This search sought the biaxial strain in the (001) plane giving In4Se3S3 (P2/m) a volume per atom of 24.4 Å³, within 0.1 Å³. All runs used SevenNet-0+D3(BJ) with SevenNet. Runs were possible only at -3, -1.5, 0, +1.5 and +3 %.

At +3 %, the first run gave 24.7 Å³. The last value came out too high. As stretching a crystal usually gives it more volume, the appropriate side was clear, and +1.5 % produced 24.4 Å³. As this lay within the tolerance, the search stopped here, having used two runs.